## Searching crystals of space group I-4 for a target band gap

The task is to find, among 11 crystals of space group I-4, one with a band gap of 2.646 eV (within 0.100 eV). Candidates are calculated one by one using LDA in VASP 6.6.1. Relaxation of the structures was done separately, with r2SCAN. The mean atomic mass of every candidate is already known and listed below.

```
candidate   mean atomic mass (u)
CaMgSi2P4                   30.6
MgCdPb2As4                 106.4
Ga2HgSe4                    93.7
ZnCu2GeSe4                  72.6
ZrSnSe4                     87.6
Si5GeN8                     23.2
MgCdSi2P4                   39.6
BaZrHfPbO6                  71.0
Sc2AlGaN4                   30.3
ZnIn2S4                     60.5
CdCu2SnTe4                 108.6
```

Among crystals of space group I-4, a higher mean atomic mass has mostly gone with a smaller band gap in earlier results. That guides the choice here.

For MgCdPb2As4, the first candidate, the calculation gives 0.000 eV.

That is below the target. A crystal with a lower mean atomic mass should help, so MgCdSi2P4 (39.6 u) is next, giving 1.364 eV.

That is too low, so next is a crystal with a lower mean atomic mass. This is Sc2AlGaN4, at 30.3 u, and it gives 2.641 eV.

That matches 2.646 eV within the tolerance, so this is our crystal.